At what biaxial strain in the (111) plane does the band gap of InP (zinc blende) reach 1.32 eV, within 0.02 eV? We answer this with GLLB-SC calculations in GPAW. The geometry of each crystal was relaxed earlier, using PBEsol. Pick from -1.5, -0.75, 0, +0.75 and +1.5 %. Those are the only settings we can run.

At -1.5 %, the first run gives 1.53 eV. The first run sat at one end of the settings, and the value was too high. There is nowhere to go but the other way. So the next run uses -0.75 %, which gives 1.52 eV. Right direction, not far enough. We continue to 0 % and get 1.48 eV. The value moved toward the target, but not all the way. The next setting is +1.5 %, further on. There we get 1.19 eV. Using a straight line through the last two runs, we expect the target near +0.83 %. The closest setting is +0.75 %, and it gives 1.33 eV. That falls within the tolerance. We are done after five runs.